Among 16 crystals of space group P-3m1, the search looks for a minimum direct gap of 1.79 eV, within 0.10 eV. Each candidate is calculated in turn with PBEsol in VASP.

Earlier calculations give the following formation energy for the candidates.

| candidate | formation energy (eV/atom) |
|---|---|
| NaLi2LaP2 | -0.93 |
| BaZn2F6 | -2.66 |
| CaCdO2 | -2.03 |
| CdPb2SeS2 | -0.52 |
| Sr3SeS2 | -2.15 |
| Rb2PtC2 | -0.02 |
| MgPb2SeS2 | -0.79 |
| Ce2HfO6 | -3.54 |
| KLiCu2Te2 | -0.55 |
| Ca2CdO3 | -2.42 |
| SrCa2P2 | -1.14 |
| Ca2MgTe3 | -1.36 |
| Mg4CdSnO6 | -2.14 |
| Ca2NiPtO6 | -1.61 |
| K2GeF6 | -2.78 |
| LaIn2BiO6 | -2.01 |

Guide for crystals of space group P-3m1, from earlier results: a higher formation energy mostly comes with a smaller minimum direct gap.

The first candidate is CdPb2SeS2. Its minimum direct gap comes out at 0.66 eV.

Too low. Next comes SrCa2P2, with a lower formation energy of -1.14 eV/atom, giving 1.84 eV.

This is the crystal that was sought, and the search ends.